### Search among point defects in crystals that contain strontium for a given maximum gap near the Fermi level

Among 11 point defects in crystals that contain strontium, a crystal with a maximum gap near the Fermi level of 2.568 eV ± 0.200 eV is sought. Candidates are calculated one by one with PBE in Quantum ESPRESSO 7.5.

Values of the change in volume per atom from earlier calculations are given for each candidate in the table below.

```
candidate   crystal structure                      defect  change in volume (%)
Sr2LiCoN2            P4_2/mnm  Na-doped, cell of 24 atoms                  2.82
SrSnO3       cubic perovskite  Bi-doped, cell of 40 atoms                  2.78
SrS                 rock salt   F-doped, cell of 32 atoms                 -1.32
SrCaTi2O6               I-42m  Pb-doped, cell of 40 atoms                  0.35
BaSrF4                   R-3m   Y-doped, cell of 24 atoms                 -3.95
Ba2SrTi3O9                 Pm                     5.56% N                  1.82
SrTe                rock salt  Sb-doped, cell of 32 atoms                  0.04
SrTiO3       cubic perovskite                       25% V                 -1.31
SrGePbO4           P2_12_12_1   F-doped, cell of 28 atoms                  1.57
SrClF                  P4/nmm  Pb-doped, cell of 24 atoms                  0.39
Sr3Ti2O7               I4/mmm                     3.57% N                  0.42
```

In earlier results for point defects in crystals that contain strontium, change in volume per atom and maximum gap near the Fermi level mostly move in opposite directions, with a larger change in volume per atom corresponding to a smaller maximum gap near the Fermi level. Candidates are chosen accordingly.

The first candidate is SrTiO3 with 25% V. Its maximum gap near the Fermi level comes out as 1.281 eV.

The value is below the target. The next candidate, Y-doped BaSrF4, has a smaller change in volume per atom (-3.95 %) and gives 6.008 eV.

A straight line through the previous two results gives a change in volume per atom of about -2.03 % for the target. Next is F-doped SrS (-1.32 %), the nearest remaining, with 2.582 eV.

With a deviation from 2.568 eV inside the tolerance, this crystal is the one sought.